Calculations with r2SCAN in VASP were used to find the share of Cu replaced by Ag at which the mean nearest-neighbour distance of CuPSe (Pnma) came to 2.247 Å, to within 0.003 Å. Runs were available for 0, 25, 50, 75 and 100 %, and only for these.

The first run, at 50 %, gave 2.266 Å. The value was above the target. With one run only the direction was unknown, so 25 % was tried next, giving 2.247 Å. This lay close enough to 2.247 Å, and the search was ended after two runs.